## Adjustment of strain along [1-100] under uniaxial stress to a target minimum direct gap in W2Se3S (P3m1)

For W2Se3S (P3m1), the strain along [1-100] under uniaxial stress is sought at which the minimum direct gap equals 1.320 eV within a tolerance of 0.004 eV. The calculations use PBE+D3(BJ) in VASP 6.6.1. At settings other than -1.5, -1, -0.5 and 0 %, no runs could be done.

A first run is made at -1 %. It gives 1.373 eV.

Being too high, the result calls for a change of setting whose direction is not yet known. The run at 0 % gives 1.318 eV. The deviation from the target is now within the tolerance, and the search is concluded.